## Finding the strain along [100] under uniaxial stress at which SiGe (Imm2) reaches a target uniaxial stress

At which strain along [100] under uniaxial stress does the uniaxial stress of SiGe (Imm2) reach 1.0 GPa, within 0.2 GPa? This section answers the question with PBEsol calculations in VASP. Calculations are available only at -1.6, -0.8, +0.8 and +1.6 %.

Beginning at -1.6 %, the calculation returns -2.4 GPa. So far the value is too low. It is known that more stretching needs more tensile stress. The next run accordingly used +0.8 % and obtained 1.1 GPa. With this result inside the tolerance, the search is complete. An interpolation between the calculated points puts exactly 1.0 GPa at about +0.731 %.